**Identification among crystals of three elements of a crystal with a given elastic constant C44**

From a set of 11 crystals of three elements, a crystal with an elastic constant C44 of 63 GPa (tolerance 3 GPa) is sought. The calculations are carried out with PET-OMat-S in UPET, for one candidate at a time. Previous calculations give the following values of the volume per atom for the candidates.

```
candidate  structure  volume per atom (Å³)
LiCdCu6       P4/mmm                12.969
Al2RhIr       P4/mmm                13.607
Mg3Pt3As4      P-43m                21.645
CoPdPt          P3m1                14.178
Al2CoNi          R3m                12.844
Cr3W2N5        P-6m2                 9.272
TiNb2Mo3      P4/mmm                16.578
NbAl3Mo4      P4/mmm                15.911
Co5Ag6Ir        P3m1                14.717
Al6Co2Ni       P-3m1                15.141
ScBO3           R-3c                10.277
```

Among crystals of three elements, earlier results indicate that a larger volume per atom mostly goes with a lower elastic constant C44. The choice of candidates follows this trend.

Calculated first, Cr3W2N5 gives an elastic constant C44 of 68 GPa.

Too high, so ScBO3 is tried next, with a larger volume per atom of 10.277 Å³. Its result is 69 GPa.

With ScBO3, the value departs from the target rather than approaching it, so the volume per atom cannot be the sole guide. The search is continued. With the value too high, Al2CoNi is chosen next for its larger volume per atom of 12.844 Å³. The calculation returns 63 GPa.

With this result inside the tolerance, the crystal sought has been found after three runs.